Sought: the biaxial strain in the (001) plane that gives RuSi (P2_13) a volume per atom of 13.26 Å³, within 0.01 Å³. All runs were made with SevenNet-0 in SevenNet. No settings other than 0, +1.2, +2.4 and +3.6 % were considered in the calculations.

The first run, at 0 %, gives 12.96 Å³. The next run used +2.4 %, which gave 13.15 Å³. This setting was chosen on the side indicated by physics, since stretching a crystal usually gives it more volume and the preceding value was too low. The last two runs, joined by a straight line, place the target at about +3.8 %. At +3.6 %, the nearest setting available, 13.26 Å³ is obtained. This value lies within the tolerance, so the search was concluded after three runs.